The question is at which share of Ti replaced by Ni the density of Ti6Si2B (P-62m) reaches 4.87 g/cm³, within 0.20 g/cm³. I answered it with PBEsol calculations in VASP. Runs are restricted to the following settings: 0, 16.7, 50, 83.3 and 100 %.

The first run, at 100 %, gives 7.76 g/cm³. The opening run was at the limit of the settings and gave too high a value. All other settings are therefore on the same side, and 50 % came next. It returned 5.96 g/cm³. A straight line through the last two runs reaches the target at about 20 %. The nearest available setting is 16.7 %, which gives 5.00 g/cm³. This is close enough to 4.87 g/cm³, and the search ends after three runs.